Finding a suitable effective electron mass among crystals that contain cadmium

The task is to find, among 13 crystals that contain cadmium, a crystal whose effective electron mass is 0.50 mₑ, to within 0.02 mₑ. Each candidate is calculated in turn with PBEsol in CP2K 2026.2.

We begin with what is already known. Earlier calculations provide the band gap for every candidate, and these values are collected here.

| candidate | structure | band gap (eV) |
|---|---|---|
| Ba2CdHgSe4 | Pmn2_1 | 0.9 |
| Sc2CdO4 | R3m | 2.9 |
| ZnIn4CdO8 | F-43m | 1.0 |
| ZnCdSe2 | P-4m2 | 0.6 |
| Cd4Te2SeS | Amm2 | 0.3 |
| Cd5Se2S3 | R3m | 0.5 |
| CdPtH6 | R-3 | 0.9 |
| Cd2SiGeAs2P2 | C2 | 0.6 |
| Sc4ZnCdO8 | F-43m | 3.0 |
| Ba2CdHgS4 | Pmn2_1 | 1.3 |
| BaCdF4 | R-3m | 3.6 |
| ZnCd3TeSe2S | Cm | 0.4 |
| Cd2P2O7 | C2/m | 2.8 |

In earlier results for crystals that contain cadmium, the band gap and the effective electron mass have mostly risen together, so that a larger band gap usually means a larger effective electron mass. We follow this pattern when choosing the next candidate.

For the first candidate, Ba2CdHgS4, the effective electron mass is 0.26 mₑ. That is too low, so the next candidate should have a larger band gap: Sc4ZnCdO8, at 3.0 eV. It gives 0.37 mₑ. As the value falls short of the target, a crystal with a larger band gap is chosen next. This is BaCdF4, at 3.6 eV, and the result is 0.51 mₑ. That is close enough to 0.50 mₑ, and the search ends with this crystal.